# A worked example: screening crystals that contain nickel by mean nearest-neighbour distance

Which of these 11 crystals that contain nickel has a mean nearest-neighbour distance of 2.583 Å, to within 0.030 Å? To find out, we calculate the mean nearest-neighbour distance for one candidate at a time, using MACE-MPA-0 in MACE 0.3.16. We already know the mean atomic mass of every candidate. It is shown in the table below.

<table>
<tr><th>candidate</th><th>mean atomic mass (u)</th></tr>
<tr><td>NiPd3Pt2SiGe2 (Pm)</td><td>105</td></tr>
<tr><td>NiCu7 (Cmmm)</td><td>63</td></tr>
<tr><td>V4GaNi4Si3 (P-43m)</td><td>49</td></tr>
<tr><td>CaNiO2 (P4/mmm)</td><td>33</td></tr>
<tr><td>Zn2NiTe3 (Imm2)</td><td>95</td></tr>
<tr><td>Ti2CoNiO6 (R3)</td><td>31</td></tr>
<tr><td>V2Ni (antifluorite)</td><td>54</td></tr>
<tr><td>CoNi3 (Cu3Au type)</td><td>59</td></tr>
<tr><td>NiCuAg4Sb2 (Pmm2)</td><td>100</td></tr>
<tr><td>Al3NiPtRh (Amm2)</td><td>73</td></tr>
<tr><td>Co3Ni3N2 (P321)</td><td>48</td></tr>
</table>

Let us use what is already known about crystals that contain nickel. For these crystals, earlier results show that a higher mean atomic mass mostly comes with a larger mean nearest-neighbour distance, and this helps us decide which candidate to try.

We begin the search with NiCu7. The result is 2.552 Å. Too low, so next comes Al3NiPtRh with a higher mean atomic mass of 73 u, giving 2.547 Å. This is further from the target than before, which the rule of thumb did not predict for Al3NiPtRh. Clearly, other things besides the mean atomic mass play a part. We keep searching. Since the value is too low, a crystal with a higher mean atomic mass is chosen next. This is Zn2NiTe3, with 95 u, and it gives 2.568 Å. This lies close enough to 2.583 Å, so the search ends with this crystal after three runs.